The target was a maximum zone-centre phonon frequency without LO shift of 660.5 cm⁻¹, within 10.0 cm⁻¹, among 11 crystals of four elements. Each candidate was calculated separately with CHGNet 0.3.0 in the chgnet package.

Before the search, the mean nearest-neighbour distance of each candidate was known from earlier calculations. The values were these.

| candidate | structure | mean nearest-neighbour distance (Å) |
|---|---|---|
| Cs2NiAuF6 | Fm-3m | 2.2822 |
| Ba2NbFeO6 | Amm2 | 2.1628 |
| AlTlBi2O6 | P4/mmm | 2.0896 |
| BaSrCdO3 | Imm2 | 2.3293 |
| Hf2TiMoO8 | P2 | 2.0012 |
| Sc2NiSnO6 | P-6m2 | 2.0177 |
| WSi3Pb3O12 | R3 | 1.7945 |
| BaSrPdO3 | Imm2 | 2.2452 |
| BaSrMn2O6 | P-6m2 | 2.1114 |
| LaRu2SbO6 | R32 | 2.1038 |
| Li2TaSbO6 | R-3 | 2.0032 |

Earlier results for crystals of four elements had shown that those with a larger mean nearest-neighbour distance mostly had a lower maximum zone-centre phonon frequency without LO shift. This guided the choice of candidates.

1. The first candidate was BaSrPdO3, with a maximum zone-centre phonon frequency without LO shift of 521.3 cm⁻¹.
2. This was too low, so a crystal with a smaller mean nearest-neighbour distance came next: BaSrMn2O6, with 2.1114 Å. It gave 609.6 cm⁻¹.
3. A straight line through the last two results put the target at a mean nearest-neighbour distance of about 2.0343 Å. Of the remaining candidates, Sc2NiSnO6 (2.0177 Å) came nearest and gave 658.1 cm⁻¹.

This crystal met the tolerance, and the search stopped after three runs.